Crystals that contain arsenic with a prescribed effective hole mass

Calculations with PBE in GPAW, one candidate at a time, are to find which of 10 crystals that contain arsenic has an effective hole mass of 0.079 mₑ within 0.009 mₑ. The minimum direct gap of each candidate, known from earlier calculations, is listed below.

```
candidate,minimum direct gap (eV)
Al2Ga2Sb3As (Fmm2),0.4
Al2GaSb2As (P3m1),0.3
BAs (zinc blende),3.3
Al3SbAs2 (Pm),0.9
Al4SbAs3 (P-43m),0.8
Al2InAsP2 (I-4m2),1.6
Na3AsS4 (P-42_1c),1.5
Ga3AlAs4 (P-43m),0.5
GaAl3As4 (Pm),1.1
Al3AsP2 (I-4m2),1.9
```

The choice is guided by earlier results for crystals that contain arsenic, in which the effective hole mass is mostly larger where the minimum direct gap is larger. The calculation for GaAl3As4, taken first, yields 0.212 mₑ. Since the result is too high, Al4SbAs3 is taken next, with its smaller minimum direct gap of 0.8 eV. It gives 0.192 mₑ. Too high. Moving to a smaller minimum direct gap, the next candidate is Al2Ga2Sb3As (0.4 eV), which gives 0.084 mₑ. The result for Al2Ga2Sb3As, 0.084 mₑ, lies within the tolerance, and the search ends after three runs.